This part of the work searches over share of In replaced by Ga for InSb (zinc blende) until its volume per atom matches 28.819 Å³ to within 0.300 Å³, using PET-MAD-S 1.6 calculations in UPET 0.3.1. Only 0, 25, 50, 75 and 100 % are open to us as settings for the runs.

We started at 75 % and got 30.439 Å³.

That is too high, and one run doesn't tell us which way to go, so we tried 100 % next. It gives 28.916 Å³.

This meets the target of 28.819 Å³ within the tolerance, and the search is finished.